I am looking for the share of Cs replaced by Rb at which the density of Cs2O (R-3m) comes to 4.478 g/cm³ (within 0.060 g/cm³), using PBEsol in GPAW. Runs are possible only at 0, 25, 62.5 and 87.5 %, so the answer has to come from these settings.

At 0 % I get 4.614 g/cm³. Since the first value, taken at one end of the available settings, was too high, the remaining candidates all lie on a single side. Next comes 25 %, and it gives 4.298 g/cm³. No setting meets the tolerance. The target of 4.478 g/cm³ lies between the results for 0 % and 25 %, which are neighbours among the available settings, but neither result is close enough. The closer of the two is 0 %, at 4.614 g/cm³. A straight line between the two results reaches the target at about 11 %.